### Setting the band gap of AlP (zinc blende) through the strain along [111] under uniaxial stress

At what strain along [111] under uniaxial stress does the band gap of AlP (zinc blende) reach 1.91 eV, to within 0.01 eV? This is answered with a series of r2SCAN+D3(BJ)-ATM calculations in the unnamed code. Runs are possible at 0, +1.2, +2.4 and +3.6 % and at no other setting.

We start at +2.4 %, which gives 1.83 eV. Too low. A single run cannot indicate the direction of change, so we try +1.2 % next, which gives 1.87 eV. Drawing a straight line through the two most recent points suggests about 0.0 %. The closest setting that can be used is 0 %, yielding 1.91 eV. This meets the target of 1.91 eV within the tolerance, which concludes the search.